The aim is a mean nearest-neighbour distance of 3.077 Å (tolerance 0.001 Å) for In2AgSn2 (I4mm), to be reached by adjusting the biaxial strain in the (001) plane. All runs are carried out with VASP 6.6.1 at the PBEsol level. Runs are limited to the following settings: -2.25, -1.5, -0.75 and 0 %.

The first run, at 0 %, gives 3.100 Å. The current value being too high, the next setting is taken on the side indicated by the fact that stretching a crystal usually moves its atoms apart. At −0.75 %, 3.091 Å is found.

The last two runs, joined by a straight line, put the target at roughly −1.92 %. The run is made at −2.25 %, the nearest available setting, and gives 3.077 Å. With this result inside the tolerance, the search is complete after three runs.